The target is a mean nearest-neighbour distance of 2.0907 Å for BaHf2O5 (C2/m), with a tolerance of 0.0005 Å. The setting varied is strain along [010] under uniaxial stress, and each point is calculated with PBEsol in VASP 6.6.1. The accessible settings are limited to 0, +0.75, +1.5 and +2.25 %.

A first calculation at 0 % returns 2.0809 Å. Because stretching a crystal usually moves its atoms apart, a value that is too low points to +1.5 % as the next setting. That run gives 2.0873 Å. By a linear estimate, the target lies at about +2.30 %. The next run uses +2.25 %, the nearest available, and gives 2.0907 Å. This is within the tolerance, so the search ends after three runs.

The runs, in the order in which they were made:

| strain (%) | mean nearest-neighbour distance (Å) |
|---|---|
| 0 | 2.0809 |
| 1.5 | 2.0873 |
| 2.25 | 2.0907 |